Mo2SeS3 (single layer): locating a target mean nearest-neighbour distance as a function of biaxial strain in its plane

For Mo2SeS3 (single layer), the biaxial strain in its plane yielding a mean nearest-neighbour distance of 2.433 Å to within 0.002 Å is sought. r2SCAN calculations with GPAW 26.7.0 are used for this purpose. Runs could be performed at -2.4, -1.2, 0, +1.2 and +2.4 % only.

The first run, at +2.4 %, gives 2.442 Å.

The value obtained so far was too high. Since stretching a crystal usually moves its atoms apart, the search was moved to 0 %, where 2.424 Å was obtained.

The target is estimated at roughly +1.2 % by a straight line through the last two points. The calculation is performed at the nearest available setting, +1.2 %, giving 2.433 Å.

The target of 2.433 Å is thus met within the tolerance, and no further runs were required.

The runs are summarized below in chronological order.

```
strain (%),mean nearest-neighbour distance (Å)
2.4,2.442
0,2.424
1.2,2.433
```